Searching among crystals that contain zirconium for a given longitudinal speed of sound

The question is which of 9 crystals that contain zirconium has a longitudinal speed of sound of 7.570 km/s to within 0.050 km/s. The longitudinal speed of sound is obtained candidate by candidate from rigid-ion Morse calculations in LAMMPS. The following table gives the mean nearest-neighbour distance of every candidate, as found in earlier calculations.

```
candidate   structure  mean nearest-neighbour distance (Å)
Ba3Zr2SnO9       Cmmm                                2.249
ZrSnO4         P2_1/c                                2.074
BaSrZrSnO6     P4/nmm                                2.228
Li2ZrSiO5      P4/nmm                                1.825
SrCaZr2O6      P4/mmm                                2.239
Ba2ZrO4        I4/mmm                                2.265
BaZrTi2O7        Imma                                2.014
Sr2ZrTiO6       Fm-3m                                2.147
BaSr2Zr3O9     P4/mmm                                2.255
```

Earlier results for crystals that contain zirconium show that those with a larger mean nearest-neighbour distance mostly have a lower longitudinal speed of sound, and we use this to guide the choice of the next candidate.

For the first candidate, BaSrZrSnO6, the calculation gives 6.936 km/s. As this falls short, the next choice is Sr2ZrTiO6, whose mean nearest-neighbour distance of 2.147 Å is smaller, and its result is 7.550 km/s. This crystal satisfies the target of 7.570 km/s, which ends the search.